Search over pressure for a set lattice parameter a of Cd2TeO (P3m1)

Target: a lattice parameter a of 3.99 Å for Cd2TeO (P3m1), within 0.01 Å. To get there, the pressure is changed and each run is calculated in Quantum ESPRESSO with PBE. The available settings are 0, 1, 2 and 4 GPa, and no others can be run.

Starting at 0 GPa, the calculation gives 4.07 Å. So far the value is too high. Known from physics: pressure usually shortens the lattice parameters. Next run uses 2 GPa and gives 3.99 Å. This meets the target of 3.99 Å. Search ends.